I want the share of Se replaced by S at which the volume per atom of MgZn2CdSe4 (Cm) reaches 24.8 Å³, within 0.2 Å³. I calculate it with PBEsol in VASP 6.6.1. The available settings are 0, 25, 50, 75 and 100 %, and nothing in between.

At 50 % the result is 23.0 Å³. That is below the target. I cannot yet tell the direction, so I run 25 % as well. Result: 23.9 Å³. The last step went the right way, only not far enough. At 0 % the result is 24.7 Å³. That meets the target of 24.8 Å³, and I end the search.